Our goal is a maximum zone-centre phonon frequency without LO shift of 511.6 cm⁻¹, within 10.0 cm⁻¹, and the candidates are 11 crystals of three elements. Each is calculated separately with PET-OMat-S using UPET.

Each candidate's bulk modulus is available from earlier calculations, and the table that follows sets these values side by side.

| candidate | structure | bulk modulus (GPa) |
|---|---|---|
| FeNi4S8 | R-3m | 59.55 |
| Ru4SiSn3 | R3 | 150.07 |
| ScIn3C3 | P-6m2 | 80.45 |
| AlCu2Mo3 | P4/mmm | 191.18 |
| SrYMg4 | P6_3mc | 33.07 |
| ZrCu2Si2 | I4/mmm | 141.96 |
| Sc7InN8 | R-3m | 192.40 |
| NiIrSi2 | Pmc2_1 | 185.55 |
| Pb6SeS5 | P-3m1 | 48.05 |
| Y2Sc5N7 | R-3m | 180.25 |
| AlIn2N3 | I-4m2 | 139.36 |

Among crystals of three elements, a higher bulk modulus has mostly gone together with a higher maximum zone-centre phonon frequency without LO shift in earlier results, and the search uses this to decide which candidate to try.

The first candidate is AlIn2N3, and its maximum zone-centre phonon frequency without LO shift comes out as 625.5 cm⁻¹.

That result is too high, so a crystal with a lower bulk modulus comes next: ScIn3C3, whose bulk modulus is 80.45 GPa. It gives 508.4 cm⁻¹.

With that, the search is over, since this crystal matches the target within the tolerance after two runs.